### On the biaxial strain in the (0001) plane required for a given Debye temperature of ZnBeS2 (P3m1)

This section seeks the biaxial strain in the (0001) plane that brings the Debye temperature of ZnBeS2 (P3m1) to 472 K within 1 K, using a series of PBEsol calculations in Quantum ESPRESSO. The set of settings at which calculations were possible is limited to -3, -1.5, 0, +1.5 and +3 %.

Calculated at 0 %, the value is 466 K. As the value is too low and the direction of change is not yet known, a further calculation is performed at -1.5 %. It gives 472 K. Since this agrees with the target of 472 K to within the tolerance, the search concludes after two runs.